At which strain along [001] under uniaxial stress does the mean nearest-neighbour distance of TaSiSnC (Pmm2) come to 2.136 Å, within 0.001 Å? The question is addressed by calculations with PBE, carried out in GPAW 26.7.0. Runs can be carried out at -1.5, -1, -0.5 and 0 %, and at no other settings.

The first run, at -0.5 %, gives 2.144 Å. As the result is too high and stretching a crystal usually moves its atoms apart, the search moves to -1.5 %. That run gives 2.137 Å. That value is acceptable, and the search is complete.